At which biaxial strain in the (110) plane does the mean nearest-neighbour distance of ZnS (zinc blende) equal 2.325 Å, within 0.001 Å? Calculations with PBEsol in VASP 6.6.1 settle it. Settings are fixed in advance. They are -1.5, -0.75, 0, +0.75 and +1.5 %, and runs are possible at these only.

At −0.75 %, the first calculation gives 2.311 Å.

So far the result is too low. Since stretching a crystal usually moves its atoms apart, the search moves to +0.75 %. That run gives 2.325 Å.

This is within the tolerance. The search ends.